### Determination of the pressure at which La2MgTiO6 (P2_1/c) attains a prescribed lattice parameter b

For La2MgTiO6 (P2_1/c), the pressure is sought at which the lattice parameter b amounts to 5.545 Å, with a tolerance of 0.008 Å. Calculations with PBE in Quantum ESPRESSO serve to find it. The settings open to calculation are restricted to 0, 3, 6, 9 and 12 GPa.

A value of 5.523 Å results from the first run, at 9 GPa.

The value obtained so far is too low. Since pressure usually shortens the lattice parameters, the next run is made at 6 GPa, which gives 5.564 Å.

The search ends without a setting that satisfies the tolerance. The target of 5.545 Å is enclosed by the results for 6 GPa and 9 GPa, two neighbouring settings, and the smaller deviation is found at 6 GPa, where the value is 5.564 Å. Linear interpolation places the target at about 7.4 GPa.